Among 11 crystals that contain gallium, we look for a volume per atom of 10.04 Å³, within 0.50 Å³, and run PBEsol in the unnamed plane-wave code on one candidate at a time.

The known mean atomic mass of all candidates appears in the table below.

\begin{tabular}{lr}
\hline
candidate & mean atomic mass (u) \\
\hline
TiGa2 (I4/mmm) & 62 \\
AlGa3SbAsP2 (Pm) & 62 \\
Al2Ga3InAs6 (Cm) & 69 \\
ScGaN2 (Imma) & 36 \\
Al3Ga2InAs3P3 (Cm) & 54 \\
GaAg2BSeS3 (P1) & 59 \\
Al2GaInTe4 (I222) & 94 \\
VGaCu4O8 (I-4m2) & 36 \\
AlGa3SbAsP2 (Amm2) & 62 \\
MgZnGaAgS4 (I-4) & 49 \\
GaIn6P7 (R3m) & 70 \\
\hline
\end{tabular}

Earlier results for crystals that contain gallium show that those with a higher mean atomic mass mostly have a larger volume per atom. This guides the choice of candidates.

1. Our first calculation, on AlGa3SbAsP2 (Amm2), returns 22.71 Å³.
2. Since the value lies above the target, we choose a lower mean atomic mass and calculate ScGaN2 (36 u), which gives 10.35 Å³.

This crystal meets 10.04 Å³, and the search concludes.